At which share of Mo replaced by Cr does the lattice parameter a of WMoN2 (R3) reach 4.87 Å, within 0.01 Å? Calculations with PBEsol in the unnamed plane-wave code are used to find it. Runs are possible at 0, 33.3, 66.7 and 100 % only.

At 100 %, the result is 4.79 Å. The value from the first run, taken at a range limit, is under the target. The search continues on the one open side with 33.3 %, which gives 4.87 Å. This is within the tolerance, and the search ends after two runs.